### Screening crystals of space group I-4m2 for a crystal with a given Fermi velocity

The task is to pick, from 10 crystals of space group I-4m2, a crystal with a Fermi velocity of 12.562 ×10⁵ m/s within 0.400 ×10⁵ m/s. We calculate the Fermi velocity with PBEsol in the unnamed code, one candidate at a time.

The following table gives the volume per atom of the candidates, as found in earlier calculations.

```
candidate  volume per atom (Å³)
AlCoCuRu                 12.204
NbGa2Ru                  14.882
TiAgRu2                  14.428
GeSn                     22.603
PdPtGe                   16.249
TiCu2Ag                  13.877
SiGe                     16.618
NiPtSi                   13.727
AlCuRu2                  12.998
TiGa2Ag                  15.899
```

Earlier results help here. Among crystals of space group I-4m2, those whose volume per atom is larger mostly have a Fermi velocity that is higher, and this guides the choice.

The search opens with TiGa2Ag, whose Fermi velocity is 4.237 ×10⁵ m/s. Being below the target, this points to a larger volume per atom, so we try GeSn at 22.603 Å³. It yields 12.541 ×10⁵ m/s. This crystal is the one we were looking for, found after two runs.